The task is to find, among 16 crystals of space group P2_1/m, a crystal with a minimum direct gap of 5.633 eV, within 0.200 eV. Candidates are calculated one at a time with HSE06@PBE in GPAW. All structures were relaxed with PBEsol before these calculations. The candidates and their known mean atomic mass are as follows.

```
candidate  mean atomic mass (u)
RbClO3                       34
KBrO3                        33
Ge2SnN4                      46
NaClO3                       21
AgBi2S3Cl                    94
ZnSnO2                       54
BaSrI2F2                     86
Ag2CO3                       46
LiClO3                       18
Rb2AgSbO4                    58
GeSnO2                       56
Cs2HfS3                      90
RbSO2F                       34
WMoO6                        47
KClO3                        25
CsClO3                       43
```

Among crystals of space group P2_1/m, those with a higher mean atomic mass have mostly had a smaller minimum direct gap in earlier results, and the search uses this as a guide. The calculation for KClO3, chosen first, gives a minimum direct gap of 7.201 eV. This is above the target, so the next candidate has a higher mean atomic mass: Ge2SnN4, with a mean atomic mass of 46 u. It gives 2.522 eV. Drawing a straight line through the two latest results gives a mean atomic mass of roughly 32 u. Among the candidates left, KBrO3 (33 u) is closest and gives 5.742 eV. The search ends here, since this crystal meets the target within the tolerance.